### Screening crystals of space group C2 for a target maximum zone-centre phonon frequency without LO shift

Which of 10 crystals of space group C2 has a maximum zone-centre phonon frequency without LO shift of 727 cm⁻¹, within 30 cm⁻¹? I calculate the maximum zone-centre phonon frequency without LO shift candidate by candidate with MACE-MPA-0 in MACE. Known beforehand is the mean atomic mass of each candidate, as listed here:

| candidate | mean atomic mass (u) |
|---|---|
| Li2TaNbO6 | 38.37 |
| Si3Ge | 39.22 |
| AlGa2As2P | 57.87 |
| MgZn4CdS6 | 49.22 |
| Lu3Y3Ta2O14 | 62.61 |
| MgSi2SnO7 | 28.29 |
| ScAlSi2O7 | 21.83 |
| Na3LiAl4O8 | 19.49 |
| TaNb3Sb4 | 118.34 |
| TiTaSi3Ge | 64.28 |

Guide for the search: among crystals of space group C2, earlier results show that a higher mean atomic mass mostly comes with a lower maximum zone-centre phonon frequency without LO shift. I start with TaNb3Sb4. Its maximum zone-centre phonon frequency without LO shift comes out as 223 cm⁻¹. The value is below the target. I move to TiTaSi3Ge, whose mean atomic mass is lower (64.28 u), and obtain 365 cm⁻¹. With the result below the target, I go to a lower mean atomic mass and calculate MgSi2SnO7 (28.29 u). It gives 1111 cm⁻¹. Linear estimate from the last two results: the target at a mean atomic mass near 46.82 u. The closest remaining candidate is MgZn4CdS6, with 49.22 u, and it yields 331 cm⁻¹. I estimate with a straight line through the last two results that the target lies at a mean atomic mass of about 38.59 u. The nearest remaining candidate, Li2TaNbO6 (38.37 u), gives 725 cm⁻¹. This is the crystal sought. The search is complete.